The aim was to find the biaxial strain in the (001) plane at which the density of Ru2Si3 (P-4c2) reached 6.69 g/cm³, within 0.01 g/cm³. Calculations with SevenNet-l3i5 in SevenNet 0.13.0 were used to answer this. The workflow allowed runs at -0.75, 0, +0.75 and +1.5 % and at no other settings.

At +0.75 %, the first run gave 6.74 g/cm³.

At this point the result was too high. It is known that stretching a crystal usually lowers its density. The search therefore moved to +1.5 %, which gave 6.69 g/cm³.

The tolerance was met at this point, and the search ended.